**Screening of crystals of space group Pmma for longitudinal speed of sound**

Which of 9 crystals of space group Pmma has a longitudinal speed of sound of 6.1 km/s, within 0.1 km/s? To answer this, the longitudinal speed of sound is calculated for one candidate at a time with PET-OMat-S in UPET 0.3.1. Each candidate's mean nearest-neighbour distance, from earlier calculations, appears in the table below.

| candidate | mean nearest-neighbour distance (Å) |
|---|---|
| VWN2 | 2.1321 |
| Fe2CoPd | 2.4754 |
| SrGaSi | 2.7118 |
| Al2CoNi | 2.4754 |
| RuWO5 | 1.9180 |
| FeNi2Pt | 2.5013 |
| SiGe | 2.4056 |
| AgHgSCl | 2.5089 |
| Pt2SiGe | 2.4829 |

Earlier results for crystals of space group Pmma show that those with a larger mean nearest-neighbour distance mostly have a lower longitudinal speed of sound, and this guides the choice. The first candidate is RuWO5, with a calculated longitudinal speed of sound of 7.2 km/s. Too high a result leads to VWN2, a candidate with a larger mean nearest-neighbour distance (2.1321 Å). The calculation gives 7.5 km/s. The rule of thumb fails for VWN2, whose result moved away from the target, indicating that the mean nearest-neighbour distance does not account for everything. More candidates follow. Since the result exceeds the target, the next candidate is SiGe, with a larger mean nearest-neighbour distance of 2.4056 Å. Its result is 6.1 km/s. With this value inside the tolerance, the search is complete after three runs.